**Screening crystals of two elements by density**

The task is to find, among 11 crystals of two elements, one whose density is 4.73 g/cm³ within 0.10 g/cm³. The density comes from MACE-MPA-0+D3(BJ) calculations in MACE, run for one candidate at a time. The following list gives the mean atomic mass of each candidate, known in advance.

| candidate | structure | mean atomic mass (u) |
|---|---|---|
| Na2Se | antifluorite | 41.7 |
| NbP | I4_1md | 61.9 |
| Sc2O3 | C2/m | 27.6 |
| NiP2 | C2/c | 40.2 |
| SrCl2 | fluorite | 52.8 |
| SnS2 | P6_3mc | 60.9 |
| ZrCl4 | P2/c | 46.6 |
| SnO2 | I-42d | 50.2 |
| In2Se3 | P6_1 | 93.3 |
| GaTe | P6_3mc | 98.7 |
| LiCl | wurtzite | 21.2 |

Among crystals of two elements, a higher mean atomic mass has mostly gone with a higher density in earlier results, so the next candidate is chosen accordingly.

The first candidate is NbP, with a density of 6.83 g/cm³.

Too high. The next candidate is Sc2O3, whose mean atomic mass is lower at 27.6 u, and it gives 3.79 g/cm³.

Drawing a straight line through the last two results gives a mean atomic mass of roughly 38.2 u. The closest remaining match is NiP2 at 40.2 u, with a result of 4.72 g/cm³.

The value is acceptably close to 4.73 g/cm³, which makes this crystal the answer.